# A screen of films with (10-10) faces by electron affinity

Which of 12 films with (10-10) faces has an electron affinity of 4.946 eV, within 0.100 eV? The electron affinity is calculated for one candidate at a time. The calculations use HSE06@PBE in GPAW 26.7.0. The structures came from an earlier relaxation. That relaxation used PBE.

The table below shows the band gap for each candidate. These values come from earlier calculations.

| candidate | crystal structure | film | band gap (eV) |
|---|---|---|---|
| AlAs(10-10) | wurtzite | 14.0 Å | 2.167 |
| ZnTe(10-10) | wurtzite | 15.1 Å | 2.290 |
| MgTe(10-10) | wurtzite | 12.0 Å | 3.186 |
| MgO(10-10) | wurtzite | 5.7 Å | 4.494 |
| SiO2(10-10) | P3_121 | 7.2 Å | 3.902 |
| Li4ICl3(10-10) | – | 14 Å, I at the surface | 4.335 |
| Zn2SeS(10-10) | P6_3mc | 10.3 Å | 2.576 |
| NaInO2(10-10) | R-3m | 5.7 Å | 2.090 |
| MgCd2Se3(10-10) | P6_3mc | 3.8 Å | 2.836 |
| MgZn3CdHgO6(10-10) | – | 10 Å, Hg at the surface | 2.577 |
| Mg6Te2SeS3(10-10) | P31m | 6.4 Å | 3.437 |
| Li4Cl3F(10-10) | – | 14 Å, F at the surface | 6.988 |

The choice is guided by earlier results. In films with (10-10) faces, the band gap and the electron affinity mostly move in opposite directions. A larger band gap points to a smaller electron affinity. MgTe(10-10) is calculated first. The result is 3.121 eV. The result is below the target. A crystal with a smaller band gap is needed. NaInO2(10-10) has a band gap of 2.090 eV, and it gives 4.978 eV. This crystal meets the target of 4.946 eV. The search is complete.